This section describes how I searched for the biaxial strain in the (001) plane at which the minimum direct gap of TaVO5 (P2/m) equals 2.503 eV within 0.005 eV, with calculations at the HSEsol level in VASP 6.6.1. The crystal structures had been relaxed with PBEsol before these calculations. Only 0, +1, +2 and +3 % can be used as settings.

Starting at 0 %, I obtain 2.592 eV. First run: an extreme setting, and the value is too high. There is nothing further out in that direction, so the search moves the other way. +2 % gives 2.537 eV. Drawing a straight line through the two most recent results puts the target at roughly +3.2 %. The nearest setting I can use is +3 %. It gives 2.502 eV. This is within the tolerance of the target, so I stopped the search here.